For AlIn4As2P3 (Cm), we vary the share of As replaced by Sb until the lattice parameter b matches 4.23 Å to within 0.01 Å, calculated with LDA in VASP 6.6.1. Calculations are available only at 0, 25, 50, 75 and 100 %.

A first calculation at 25 % returns 4.15 Å.
The value is too low. To learn which way to move, a second run at 0 % is made, giving 4.13 Å.
The last step went the wrong way, so 50 %, on the other side, is next. It gives 4.18 Å.
The last step went in the right direction but not far enough, so 75 % is next. It gives 4.23 Å.
This value falls inside the tolerance, which concludes the search.